The question was which of 14 barium-doped crystals has a substitution energy of 6.15 eV, to within 0.30 eV. I calculated the substitution energy for one candidate at a time with PBEsol in the unnamed code.

For each candidate, the distance to the site's neighbours is known from earlier work, and I've listed it below.

```
candidate	crystal structure	defect	mean distance to neighbours (Å)
AcN	wurtzite	Ba-doped, cell of 36 atoms	2.696
SrGa2Te4	Cccm	Ba-doped, cell of 28 atoms	3.505
K2Ag8Te3Se3	Pmm2	Ba-doped, cell of 32 atoms	3.877
PaNa3F8	I4/mmm	Ba-doped, cell of 24 atoms	2.567
Na2Ge3P3	C2/m	Ba-doped, cell of 32 atoms	3.434
LaTaO4	Cmc2_1	Ba-doped, cell of 24 atoms	2.775
SrPt3P	P4/nmm	Ba-doped, cell of 30 atoms	3.309
EuCd2As2	P-3m1	Ba-doped, cell of 30 atoms	3.179
ZrO2	P4_2/nmc	Ba-doped, cell of 48 atoms	2.555
KPd2O3	R-3m	Ba-doped, cell of 48 atoms	2.660
ThSbTe	P4/nmm	Ba-doped, cell of 24 atoms	3.379
Y2O3	P-3m1	Ba-doped, cell of 45 atoms	2.601
MgO2	Pa-3	Ba-doped, cell of 48 atoms	2.529
CaAl2Ni3	P6/mmm	Ba-doped, cell of 36 atoms	3.219
```

Among barium-doped crystals, a larger distance to the site's neighbours usually goes with a lower substitution energy, at least in earlier results. That steered which candidates I picked.

I started with Ba-doped EuCd2As2, which came out at 0.14 eV. That is too low, so the next candidate had a smaller distance to the site's neighbours: Ba-doped ZrO2, at 2.555 Å. It gave 6.30 eV. This crystal fits the target, so no further candidates needed checking.